Which of 12 crystals that contain bismuth reaches an effective hole mass of 1.512 mₑ, within 0.060 mₑ? To answer this, I computed the effective hole mass of one candidate at a time with rev-vdW-DF2 in VASP 6.6.1. From earlier calculations, I compiled the band gap of all candidates, as listed below.

| candidate | band gap (eV) |
|---|---|
| Ge3Bi2O9 (P6_3/m) | 2.9 |
| Bi5SbTe8S (Cm) | 0.4 |
| SnBi2Te4 (R-3m) | 0.4 |
| Ga2BiBr (R3m) | 0.5 |
| BiSeCl (Pnma) | 1.6 |
| Sc2BiIO4 (P4/mmm) | 2.1 |
| BiBrO (P4/nmm) | 2.1 |
| Ge2Bi2Se5 (P-3m1) | 0.3 |
| LiBiNF (P3m1) | 1.5 |
| Bi5SbTe2S7 (Cm) | 0.3 |
| GeBiSbTe4 (P2/m) | 0.4 |
| Bi4Sb2Te3Se4S2 (P-1) | 0.6 |

I chose candidates using a trend seen in earlier results for crystals that contain bismuth: those with a larger band gap mostly also have a larger effective hole mass. The search opened with Bi5SbTe8S, which yielded 0.258 mₑ. The value falls short of the target. I therefore chose a candidate with a larger band gap, namely Sc2BiIO4 (2.1 eV), and obtained 0.886 mₑ. Since the result is below the target, the next candidate was Ge3Bi2O9, with a larger band gap of 2.9 eV. This gave 1.540 mₑ. This crystal is therefore the one I was looking for.